# Finding the biaxial strain in the (0001) plane that gives Ca3BBr3N2 (R32) a chosen density

At what biaxial strain in the (0001) plane does the density of Ca3BBr3N2 (R32) reach 2.938 g/cm³, within 0.006 g/cm³? Calculations with r2SCAN in VASP answer this. Each run must use one of the listed settings. These are 0, +1, +2 and +3 %.

At 0 %, the first run gives 2.973 g/cm³. Here the result is too high. It is known that stretching a crystal usually lowers its density. Following this, we try +2 %. It yields 2.899 g/cm³. A straight line through the last two runs reaches the target near +0.9 %. The closest available setting is +1 %. It gives 2.936 g/cm³. That is close enough to 2.938 g/cm³. The search stops after three runs.